# Searching among crystals that contain zirconium for a wanted density

My aim was to find a crystal among 12 crystals that contain zirconium with a density of 8.956 g/cm³, allowing a deviation of 0.200 g/cm³. Each candidate was calculated separately with WC in SIESTA.

For every candidate the mean atomic mass was known beforehand, as shown in the table.

```
candidate              mean atomic mass (u)
ZrNi2Si2 (I4/mmm)                     52.96
ZrTiPd2Si4 (Pm)                       58.03
Zr2HfTiO8 (P-42m)                     44.73
ZrCoBi (half-Heusler)                119.71
Zr3Sn3N8 (R-3m)                       52.99
ZrHf2C3 (I4/mmm)                      80.71
ZrRuMo4N6 (P3m1)                      55.01
ZrHfTi2Si4 (Pmmm)                     59.72
ZrHfGe2O8 (Pm)                        45.25
MgZr3Si4 (Imm2)                       51.29
ZrNb5N6 (Cmmm)                        53.32
Zr3HfN4 (Pm-3m)                       63.52
```

Earlier results for crystals that contain zirconium show that those with a higher mean atomic mass mostly have a higher density. I used this to guide my choice.

I started with ZrHfGe2O8, which gave 6.835 g/cm³. This was too low, so I chose a crystal with a higher mean atomic mass next: Zr3HfN4, whose mean atomic mass is 63.52 u. It gave 8.938 g/cm³. That meets the target of 8.956 g/cm³ within the tolerance, so this is the crystal I wanted, found after two runs.